# Finding the strain along [001] under uniaxial stress at which C (diamond) attains a chosen band gap

I sought the strain along [001] under uniaxial stress at which the band gap of C (diamond) reaches 4.971 eV within 0.040 eV, using HSE06@PBE calculations in GPAW 26.7.0. Before these calculations, I had relaxed all structures with PBE. Calculations can be carried out only at the following settings: -3, -2, -1 and 0 %.

I began at -2 % and obtained 4.671 eV. With the result below the target and no direction yet known, I tried -1 % next, which gave 4.951 eV. This lies within the tolerance around the target of 4.971 eV, so I ended the search after two runs.